The question was which of 9 crystals of space group R-3m had an effective hole mass of 0.553 mₑ, within 0.040 mₑ. We calculated the effective hole mass one candidate at a time, with AM05 in SIESTA. The table below gave the band gap for every candidate, taken from earlier calculations.

```
candidate   band gap (eV)
YAlN2                0.55
Mg3ZnSi2O8           3.61
SrCaO2               3.29
AgAu3O2              0.75
CaGeN2               0.83
K2BrCl               4.65
CaCN2                3.73
ZrHfO4               3.37
Cu3AgO2              0.67
```

For crystals of space group R-3m, earlier results suggested that when the band gap was larger, the effective hole mass was mostly larger too. That steered the choice.

First up was CaCN2. Its effective hole mass was 0.803 mₑ. With the result above the target, we chose SrCaO2, which had a smaller band gap at 3.29 eV, and got 0.815 mₑ. This time the rule of thumb failed. SrCaO2 took us further from the target, so the band gap was not all that counted. We kept going. With the result above the target, we chose CaGeN2, which had a smaller band gap at 0.83 eV, and got 0.809 mₑ. Since the result was above the target, we moved to a smaller band gap and took Cu3AgO2 (0.67 eV), which gave 0.526 mₑ. That result met the target, and we were done after four runs.